### Search among crystals of three elements for a crystal with a given volume per atom

The question is which of 8 crystals of three elements has a volume per atom of 19.34 Å³, within 0.70 Å³. I calculate the volume per atom for one candidate at a time with RPBE+D3 in VASP 6.6.1. Known beforehand is the mean atomic mass of each candidate, as listed here:

\begin{tabular}{lrr}
\hline
candidate & structure & mean atomic mass (u) \\
\hline
Al4SeS3 & P3m1 & 35.38 \\
AlInP2 & Pmn2\_1 & 50.94 \\
LaGaTe3 & P3m1 & 118.29 \\
B2SbAs & P-4m2 & 54.58 \\
Bi2Te2Se & P2/m & 150.43 \\
BiBrO & P4/nmm & 101.63 \\
BiIO & P4/nmm & 117.29 \\
GeSnC14 & P-4m2 & 22.47 \\
\hline
\end{tabular}

I guide the choice by a trend seen in earlier results for crystals of three elements: those with a higher mean atomic mass mostly have a larger volume per atom.

1. I start with LaGaTe3. Its volume per atom comes out as 36.18 Å³.
2. The last value is too high. I continue with Al4SeS3, whose mean atomic mass of 35.38 u is lower, and get 22.81 Å³.
3. Too high. The next candidate has a lower mean atomic mass: GeSnC14 (22.47 u). The result is 7.70 Å³.

After three runs I end the search here. By the results so far and the rule I followed, the mean atomic mass of the wanted crystal should lie between 22.47 u and 35.38 u. None of the remaining candidates has a value in that range. The nearest I came was 22.81 Å³, for Al4SeS3.